Among 10 films with (0001) faces, one with an ionisation energy of 5.83 eV to within 0.20 eV is sought. Each candidate in turn is calculated with r2SCAN in VASP. Relaxation of the crystal structures had been done with PBEsol before the present calculations. The band gap of every candidate is known from previous calculations and is collected in the following table.

```
candidate         crystal structure                    film  band gap (eV)
GeO2(0001)                   P3_221                   7.6 Å           3.35
Y2O3(0001)                    P-3m1                   5.8 Å           4.59
Ba3GaN3(0001)                     –  8 Å, Ga at the surface           0.87
Na3P(0001)                 P6_3/mmc                  17.5 Å           0.92
La2O3(0001)                   P-3m1                   6.0 Å           4.46
GeSn(0001)                     R-3m        21.2 Å, H-capped           0.18
Ge15P2N18(0001)                   –   8 Å, P at the surface           1.33
Na3Sb(0001)                P6_3/mmc                   9.5 Å           1.07
Ba9GaIn2N9(0001)                  –  8 Å, In at the surface           0.91
CaPb2Sb2(0001)                    –  8 Å, Pb at the surface           0.16
```

Since earlier results for films with (0001) faces mostly pair a larger band gap with a higher ionisation energy, the candidates are chosen accordingly.

For Na3P(0001), the first candidate, the calculated ionisation energy is 2.69 eV. This is too low, so a crystal with a larger band gap comes next: GeO2(0001), with a band gap of 3.35 eV. It gives 8.65 eV. Since the value is too high, Na3Sb(0001) is chosen next for its smaller band gap of 1.07 eV. It yields 2.91 eV. The result is too low. The next candidate therefore has a larger band gap: Ge15P2N18(0001), at 1.33 eV, which gives 6.02 eV. After four runs, Ge15P2N18(0001) is found to meet the target, with 6.02 eV.